## Setting the volume per atom of MnFe5Co (Cm) through the biaxial strain in the (100) plane

For MnFe5Co (Cm), the biaxial strain in the (100) plane is sought at which the volume per atom equals 11.38 Å³ within a tolerance of 0.01 Å³. The calculations use SevenNet-l3i5 in SevenNet 0.13.0. At settings other than 0, +0.5, +1 and +1.5 %, no runs could be done.

The first run, at +0.5 %, gives 11.47 Å³.

The current result is too high, and stretching a crystal usually gives it more volume. This fixes the side on which the next setting is chosen. At 0 % the calculation gives 11.38 Å³. This result is close enough to the target of 11.38 Å³, so the search stops here, after two runs in total.